Which of 11 crystals of space group P4/nmm has a band gap of 6.856 eV, within 0.200 eV? The band gap is calculated for one candidate at a time with rev-vdW-DF2 in CP2K. Earlier calculations give the formation energy of each candidate. They are listed below.

<table>
<tr><th>candidate</th><th>formation energy (eV/atom)</th></tr>
<tr><td>Ta2Te</td><td>−0.168</td></tr>
<tr><td>CsLiCl2</td><td>−2.081</td></tr>
<tr><td>BaGeBr4</td><td>−1.643</td></tr>
<tr><td>SiSnTe</td><td>0.209</td></tr>
<tr><td>BaGeCl4</td><td>−1.885</td></tr>
<tr><td>Cd2SeS</td><td>−0.583</td></tr>
<tr><td>Pb2SeS</td><td>−0.650</td></tr>
<tr><td>CsRbNaScF6</td><td>−3.431</td></tr>
<tr><td>BaGeF4</td><td>−3.108</td></tr>
<tr><td>CsAgCl2</td><td>−1.376</td></tr>
<tr><td>Bi2Te</td><td>0.077</td></tr>
</table>

The choice is guided by earlier results for crystals of space group P4/nmm. In these, a higher formation energy mostly comes with a smaller band gap.

The first run is for Ta2Te. Its band gap is 0.000 eV.

The value falls short. Moving to a lower formation energy, the next candidate is CsRbNaScF6 (−3.431 eV/atom). It gives 6.972 eV.

The search ends with this crystal, after two runs. Its result is within the tolerance.